Which of 15 crystals that contain titanium has a bulk modulus of 128 GPa, give or take 6 GPa? To answer this, we calculate the bulk modulus of one candidate after another, using PET-MAD-S 1.6 in UPET.

Before starting, we gather the mean nearest-neighbour distance of each candidate from earlier calculations in the following table.

| candidate | mean nearest-neighbour distance (Å) |
|---|---|
| Ti2TaNbSi8 (Cm) | 2.49 |
| TiTaCu6 (Pmm2) | 2.53 |
| ZrTiSiGe (P2_1/m) | 2.57 |
| TiMoSi2Ge2 (F222) | 2.56 |
| Zr2TiZn (P4/mmm) | 2.93 |
| TiWO4 (Pmn2_1) | 1.94 |
| ZrTi2Ta2N5 (R3m) | 2.16 |
| TiVCN (P4/mmm) | 2.10 |
| HfTiN (Pmn2_1) | 2.14 |
| HfTiNb2N4 (Pmm2) | 2.16 |
| HfTiV2Zn12 (I4/mmm) | 2.68 |
| TiTa2NbN4 (R3m) | 2.15 |
| Ti2TaWN2 (P4mm) | 2.17 |
| TiTaRu2 (Heusler) | 2.71 |
| HfTiNb2N4 (P2/m) | 2.17 |

The choice of candidates is guided by earlier results for crystals that contain titanium, in which a larger mean nearest-neighbour distance mostly comes with a lower bulk modulus.

1. We begin the search with HfTiN, obtaining a bulk modulus of 184 GPa.
2. Too high. A crystal with a larger mean nearest-neighbour distance should bring us closer, so we try Ti2TaNbSi8 with 2.49 Å, which gives 142 GPa.
3. A straight line through the last two results puts the target at a mean nearest-neighbour distance of about 2.61 Å. Of the candidates left, ZrTiSiGe is closest, at 2.57 Å. It gives 126 GPa.

With this result the search is over, because this crystal is the one being sought.